For MgZnCdO3 (P3m1), the minimum direct gap is to be brought to 0.901 eV, within 0.010 eV, by varying the thickness of a film with (11-20) faces. Calculations with LDA in CP2K 2026.2 supply the values. The structures used here are those obtained by relaxation with PBE. The accessible settings are limited to 4.7, 6.3, 7.9 and 9.4 Å.

The search begins at 4.7 Å, which gives 1.018 eV. A value too high at the extreme setting leaves settings on one side only. Of these, 7.9 Å comes next. Its result is 0.828 eV. With the target between the values at 4.7 Å and 7.9 Å, the search moves to 6.3 Å, which gives 0.906 eV. This meets the tolerance. The search is complete.

The table gives every run in order of execution.

| thickness (Å) | minimum direct gap (eV) |
|---|---|
| 4.7 | 1.018 |
| 7.9 | 0.828 |
| 6.3 | 0.906 |